We asked at which share of Al replaced by Ga the static permittivity of AlN (zinc blende) reaches 8.85, to within 0.09, and answered this with PBEsol+D3(BJ)-ATM calculations in the unnamed code. The setting can take only the values 0, 25, 50, 75 and 100 %, and no other values were available for the calculations.

The first run, at 75 %, gives 9.72.

The result is too high, but with only one point the direction of change is unknown. A second run at 50 % gives 9.23.

The linear estimate based on the last two runs is about 31 %. At 25 %, the nearest setting available, the result is 8.81.

The result falls within the tolerance, which completes the search after three runs.